## In5Sb3As2 (R3m) and its mean nearest-neighbour distance: a scan of pressure

At which pressure does the mean nearest-neighbour distance of In5Sb3As2 (R3m) come to 2.7185 Å, within 0.0020 Å? Calculations with PBEsol, run in SIESTA, are used to find out. Calculations are available only at 0, 0.5, 1 and 2 GPa.

The first run, at 2 GPa, gives 2.7025 Å. At this stage the result is too low. It is known that pressure usually brings the atoms closer together, so the search moved to 1 GPa, which gave 2.7181 Å. That is close enough to the target of 2.7185 Å, and the search stops after two runs.